The band gap of crystals that contain aluminium and a search for a set value

Which of 15 crystals that contain aluminium has a band gap of 6.54 eV, within 0.20 eV? We calculate the band gap for one candidate at a time, using PBE0@PBE in GPAW. The structures used here come from an earlier relaxation with PBEsol. The following table lists the mean atomic mass of the candidates, which is already known.

```
candidate    structure  mean atomic mass (u)
Al2Se3              Cc                    58
MgAlGaO4          Imma                    26
AlGa5As6          P3m1                    69
Al2GaAsP2         Imm2                    43
Y3AlO6              Cm                    39
AlGa3As2P2        Cmm2                    56
Mg2Al3GaO8          Cm                    23
AlN          rock salt                    20
AlGaAsP     I2_12_12_1                    51
AlGa2In3N6          Cm                    50
AlGaAsP         Pmc2_1                    51
AlSbO4          P3_221                    35
YAlO3           I4/mcm                    33
Al2BiSb          P-4m2                    96
Al7InN8             Cm                    26
```

Among crystals that contain aluminium, a higher mean atomic mass mostly goes with a smaller band gap. This is known from earlier results. It guided my choice.

Our first candidate is AlGa2In3N6, with a calculated band gap of 2.40 eV. The value is too low, so the next crystal needs a lower mean atomic mass. We try AlN (20 u) and get 6.68 eV. This result is within the tolerance, so the search is over. This is the crystal we wanted.